Finding the biaxial strain in the (0001) plane that gives VSnSe2S2 (P3m1) the wanted maximum atomic spin moment

This part concerns VSnSe2S2 (P3m1). Using LDA calculations in VASP, I search for the biaxial strain in the (0001) plane at which its maximum atomic spin moment is 1.11 μB, give or take 0.01 μB. The starting point was a set of structures relaxed earlier with PBE+D3(BJ). My runs are restricted to -1.6, -0.8, 0, +0.8 and +1.6 %.

At 0 % I get 1.08 μB. The result lies below the target. To find out which way to go, I added a run at +1.6 %, with a result of 1.14 μB. Fitting a line to the last two runs puts the target at about +0.80 %, so I went to +0.8 % as the nearest setting. It gives 1.11 μB. This result lies within the tolerance, and I ended the search at this point.